Search among crystals that contain copper for a given transverse speed of sound

Question: which of 11 crystals that contain copper has a transverse speed of sound of 1.99 km/s, within 0.08 km/s? The transverse speed of sound is calculated with MACE-MPA-0 in MACE 0.3.16, one candidate at a time. Values of the volume per atom from earlier calculations are given for each candidate in the table below.

```
candidate          volume per atom (Å³)
Co3Cu (Cmmm)                       11.2
Cu2Pt3 (P-3m1)                     15.4
HfCdCu2O4 (C2/m)                   14.8
Cu2GeO2 (C2/c)                     13.3
CuMo (P4/mmm)                      13.9
Cu6SbAsSe8 (Amm2)                  22.9
NiCuPdSn (Pmmm)                    14.5
Cu3AuO2 (R-3m)                     14.3
Sc2CuAgS4 (I-4)                    23.0
Al3In2CuO8 (Cm)                    11.4
Co2NiCu3Ir2 (P1)                   12.4
```

Among crystals that contain copper, a larger volume per atom mostly goes with a lower transverse speed of sound, according to earlier results. The choice of the next candidate follows this trend. First, NiCuPdSn is calculated, giving 2.35 km/s. The value is above the target. The next candidate, HfCdCu2O4, has a larger volume per atom (14.8 Å³) and gives 2.02 km/s. This meets the target within the tolerance, and the search among the crystals ends here.